Target: band gap equal to 1.88 eV within 0.20 eV, among 13 crystals that contain oxygen. Method PBE, code FLEUR, one candidate per run. The input structures are LDA-relaxed.

The mean atomic mass of each candidate is already known:

```
candidate             mean atomic mass (u)
Ba2ScGaO4F2 (I4/mmm)                    49
ScAlO3 (R3c)                            24
YScO3 (R3c)                             36
Hf2TiTaO8 (Pmmm)                        59
YAlO3 (P3m1)                            33
Mg2SiGeO6 (R3)                          25
ZrHfO4 (Pmmn)                           56
SrNbTeO2 (P4/mmm)                       68
BaSn2PbO6 (P4/mmm)                      68
CeO2 (I4_1/amd)                         57
Sr2ZrPbO6 (P4/mmm)                      57
Hf3TiO8 (P-4m2)                         59
Ba2HfPbO6 (P4/mmm)                      76
```

Among crystals that contain oxygen, a higher mean atomic mass has mostly gone with a smaller band gap in earlier results, so the search uses that. Ba2ScGaO4F2 first: 3.71 eV. The result is too high. SrNbTeO2, whose mean atomic mass is 68 u and so higher, gives 0.00 eV. Too low. Moving to a lower mean atomic mass, I ran ZrHfO4 (mean atomic mass 56 u) and got 4.21 eV. Above target, so the next candidate has a higher mean atomic mass: Hf2TiTaO8 at 59 u. It gives 0.00 eV. That is below target. Next is CeO2, with a lower mean atomic mass of 57 u. Result: 1.81 eV. That is close enough to 1.88 eV to be within the tolerance, so this crystal is the one sought.